# Choosing the strain along [001] under uniaxial stress that gives Si3SnO8 (Cmmm) a target mean nearest-neighbour distance

Using VASP 6.6.1 and LDA, we search for the strain along [001] under uniaxial stress at which Si3SnO8 (Cmmm) reaches a mean nearest-neighbour distance of 1.7872 Å within 0.0006 Å. Calculations are available only at the following settings: -2.4, -1.6, -0.8 and 0 %.

We begin at 0 % and obtain 1.7996 Å. The value so far is too high. Because stretching a crystal usually moves its atoms apart, the next setting should lie on the side this indicates, so we try −0.8 %. It gives 1.7953 Å. From a linear estimate based on the last two results, the target lies near −2.31 %. At −2.4 %, the closest setting, the result is 1.7869 Å. This is within the tolerance, so the search ends.